**Locating the share of Y replaced by Ti that gives YN (rock salt) a chosen lattice parameter a**

This brief seeks the share of Y replaced by Ti that brings the lattice parameter a of YN (rock salt) to 4.552 Å within 0.030 Å, using PET-OMAD-S in UPET. The available settings are limited to 0, 25, 50, 75 and 100 %.

Starting at 25 % gives 4.711 Å. This lies above the target, and one point gives no direction. A second run at 0 % returns 4.855 Å. A linear estimate from the last two runs puts the target near 53 %. The closest setting available, 50 %, gives 4.552 Å. That is close enough to 4.552 Å, and the search finishes here.